This section searches 13 crystals that contain yttrium for one with an effective electron mass of 0.47 mₑ within 0.05 mₑ. Each candidate's effective electron mass is calculated in turn with PBEsol, using VASP. The band gap of each candidate is known from earlier calculations and is listed below.

| candidate | structure | band gap (eV) |
|---|---|---|
| Ba2YNbO6 | P4/mmm | 2.08 |
| Y3AlGaN5 | Cm | 0.90 |
| Y2TiSiO7 | Cm | 4.32 |
| LaYGe2O7 | C2 | 3.90 |
| LuYAl2O6 | R3 | 4.08 |
| YAl2InN4 | P4/mmm | 0.90 |
| YInN2 | I4_1/amd | 1.26 |
| YGa2N3 | Immm | 0.93 |
| KYS2 | R-3m | 2.17 |
| KYMgN2 | P-4m2 | 1.09 |
| LaYSc2O6 | Cm | 3.25 |
| YGaO3 | P3m1 | 1.36 |
| Cs3YBr6 | Fm-3m | 4.07 |

In earlier work on crystals that contain yttrium, those with a larger band gap were mostly found to have a larger effective electron mass. Candidates are picked with this in mind.

Cs3YBr6 is taken first, and its effective electron mass is 0.39 mₑ.

The value falls short of the target, so the next candidate should have a larger band gap. Y2TiSiO7, at 4.32 eV, gives 2.85 mₑ.

Drawing a straight line through the two latest results gives a band gap of about 4.08 eV. LuYAl2O6, with 4.08 eV, is the nearest of those remaining and gives 0.44 mₑ.

This is the crystal that was sought, and the search ends here.